Which of 11 crystals of space group P6/mmm has a shear modulus of 177.94 GPa, within 8.00 GPa? We calculate the shear modulus one candidate at a time with PET-OMAD-S in UPET 0.3.1.

The table lists the formation energy for every candidate, taken from previous calculations.

```
candidate,formation energy (eV/atom)
SrGa2,-0.513
LiZn2,-0.166
Na2Tl,-0.091
HfTi3B8,-1.090
Mg3ScB8,-0.316
Hf3TaB8,-0.979
SrSi2,-0.405
CaMg10Cd,0.091
LaAg3Si2,-0.202
LaYRu6B4,-0.423
Hf3AlB8,-0.770
```

Among crystals of space group P6/mmm, previous calculations indicate that those with a higher formation energy tend to have a lower shear modulus. The search uses this trend.

The first candidate is SrSi2, with a shear modulus of 15.93 GPa.

The result falls short of the target. We turn to HfTi3B8, whose formation energy is lower at -1.090 eV/atom, and obtain 232.64 GPa.

The last two results, joined by a straight line, point to a formation energy of roughly -0.917 eV/atom. Hf3TaB8, with -0.979 eV/atom, is nearest among those left and returns 205.73 GPa.

A straight line through the last two results puts the target at a formation energy of about -0.864 eV/atom. Of the remaining candidates, Hf3AlB8 comes nearest (-0.770 eV/atom) and gives 178.56 GPa.

This crystal meets the target of 177.94 GPa within the tolerance, so the search stops here.